Calculations with PBE in GPAW are used to find at which pressure the volume per atom of TiS2 (Fd-3m) comes to 17.337 Å³, within 0.100 Å³. Calculations can be done at 0, 2, 4, 6 and 8 GPa only.

The first run, at 0 GPa, gives 19.726 Å³. So far the value is too high. We know that pressure lowers the volume per atom. The search therefore moves to 4 GPa and obtains 18.354 Å³.

The step helped but was not enough. A run further on, at 8 GPa, gives 17.381 Å³. That is close enough to 17.337 Å³. No further runs are needed.